The aim is to identify one of 9 crystals of three elements with a transverse speed of sound of 2.49 km/s, accurate to 0.06 km/s, and PET-OMAD-S calculations in UPET are carried out candidate by candidate. The table below gives the mean atomic mass of each candidate, which is known beforehand.

| candidate | structure | mean atomic mass (u) |
|---|---|---|
| AlCuPt | Imm2 | 95.2 |
| CdGeN2 | R-3m | 53.3 |
| Si3Ge4Pb | Pmm2 | 72.7 |
| Sc3NiPt2 | P-3m1 | 97.3 |
| Ge2SnPb | P3m1 | 117.8 |
| LaSc3P4 | Pm-3m | 49.7 |
| SrAl2H2 | P-3m1 | 28.7 |
| AlBN2 | Cm | 16.5 |
| GaIn2Sb3 | P3m1 | 110.8 |

Earlier results for crystals of three elements show that those with a higher mean atomic mass mostly have a lower transverse speed of sound, and this trend guided the choice of candidates. Beginning with CdGeN2, one obtains a transverse speed of sound of 3.00 km/s. Because the last value is too high, Si3Ge4Pb is chosen next for its higher mean atomic mass of 72.7 u, yielding 2.51 km/s. This value matches the target of 2.49 km/s within the tolerance, so this crystal is the one sought.